### Finding the thickness of a film with (100) faces at which SiO2 (rutile) reaches a target mean nearest-neighbour distance

The goal is a mean nearest-neighbour distance of 1.708 Å for SiO2 (rutile), within 0.003 Å, by adjusting the thickness of a film with (100) faces. The runs below were done with BKS in LAMMPS 22 Jul 2025. Runs can be set up at 4.2, 6.3, 8.4 and 10.5 Å, but not at any setting other than these.

Starting at 10.5 Å, the calculation gives 1.716 Å.

At an end of the range, the first value was too high. There is nothing further out to try, so the search steps inward to 6.3 Å, where the value is 1.693 Å.

Going between 6.3 Å and 10.5 Å, where the target must lie, the run at 8.4 Å gives 1.707 Å.

That is within tolerance of the target, so the search stops here.